To find a crystal among 12 crystals of space group R3m that contain nitrogen with an elastic constant C11 of 407.7 GPa (within 10.0 GPa), candidates were calculated one after another at the MACE-MPA-0 level using MACE 0.3.16.

From earlier calculations, the formation energy is available for all candidates. These values are listed below.

| candidate | formation energy (eV/atom) |
|---|---|
| YSc2Al2N5 | -1.50 |
| Ga3In2N5 | -0.22 |
| ZrTaSiN | -0.77 |
| Zr2HfNb2N5 | -1.46 |
| ZrVSiN | -0.77 |
| Ga7BiAs3N3 | -0.08 |
| Zr2HfNbN4 | -1.58 |
| ZrNbSiN | -0.85 |
| GaInSbN | 0.09 |
| MgSnN2 | -0.30 |
| AlGa7P6N2 | -0.36 |
| CaAsCN | -0.36 |

Since earlier results for crystals of space group R3m that contain nitrogen show that a higher formation energy mostly goes with a lower elastic constant C11, the candidates are chosen with this in mind.

The first candidate is Ga7BiAs3N3, with a calculated elastic constant C11 of 69.2 GPa. Since the result falls short of the target, we moved to a lower formation energy and calculated Zr2HfNbN4 (-1.58 eV/atom), obtaining 413.9 GPa. As this value agrees with 407.7 GPa within the tolerance, this is the crystal sought, and the search ends here.